The density of Si3Ge5 (P3m1) is to be brought to 4.23 g/cm³, within 0.01 g/cm³, by a suitable choice of biaxial strain in the (0001) plane. The calculations use Tersoff in LAMMPS 22 Jul 2025. Only the settings 0, +1, +2 and +3 % are available for runs.

Starting at 0 %, the calculation gives 4.30 g/cm³. It is known that stretching a crystal usually lowers its density. As the value obtained so far is too high, the search moves to +2 %, and the result there is 4.17 g/cm³.

A linear estimate from the last two results places the target near +1.1 %, so the next run is at +1 %, the closest setting. It gives 4.23 g/cm³. The result lies within the tolerance, and the search stops here.